Here we look for the biaxial strain in the (001) plane at which the volume per atom of KCu4S3 (P4/mmm) equals 18.063 Å³, within 0.040 Å³, based on MACE-MPA-0 calculations in MACE. Runs are available only at the following settings: -2, -1, 0, +1 and +2 %.

Starting at +2 %, the calculation gives 18.292 Å³. The value so far is too high. Since stretching a crystal usually gives it more volume, the next setting to try is +1 %, and it gives 18.089 Å³. That falls within the tolerance, which completes the search in two runs.